Using MACE with MACE-MPA-0, we searched for the biaxial strain in the (001) plane that brought the strain normal to the plane of MgZn2CdO4 (Cm) to −2.18 %, within a tolerance of 0.20 %. Only the settings -2, -1, +1 and +2 % were available for the calculations.

The first run, at −2 %, gave 2.25 %.

Because a crystal that is stretched in a plane usually gets thinner across it and the last result was too high, the search proceeded to −1 %. This run gave 1.14 %.

A linear estimate based on the last two runs gave about +2.0 %, and the next calculation was made at the nearest setting, +2 %. It gave −2.31 %.

The target of −2.18 % was thus met within the tolerance, and no further runs were made.